Goal: find which of 12 crystals of two elements has a maximum zone-centre phonon frequency without LO shift of 150.70 cm⁻¹, within 10.00 cm⁻¹. We calculate the maximum zone-centre phonon frequency without LO shift one candidate at a time with SevenNet-0 in SevenNet. Each candidate's mean nearest-neighbour distance is known from previous calculations and listed below.

\begin{tabular}{lr}
\hline
candidate & mean nearest-neighbour distance (Å) \\
\hline
YRh (CsCl type) & 2.983 \\
Fe3Pt (Cu3Au type) & 2.645 \\
NbCo3 (Cu3Au type) & 2.581 \\
FePt (P4/mmm) & 2.700 \\
CoNi (P4/mmm) & 2.463 \\
Ir3Ru7 (P-6m2) & 2.684 \\
NiPd (Pmmn) & 2.524 \\
Hf8C5 (R-3m) & 2.272 \\
Zr3Hg (Pm-3n) & 2.890 \\
Si9Ge (I-4) & 2.370 \\
V2Ni (antifluorite) & 2.405 \\
Li3As (P6/mmm) & 2.537 \\
\hline
\end{tabular}

The choice is guided by earlier results for crystals of two elements, where a larger mean nearest-neighbour distance mostly came with a lower maximum zone-centre phonon frequency without LO shift.

YRh goes first and gives 113.01 cm⁻¹. Below target. Next is Zr3Hg, with a smaller mean nearest-neighbour distance (2.890 Å). Result: 146.57 cm⁻¹. So this crystal is the one the search was after. Done after two runs.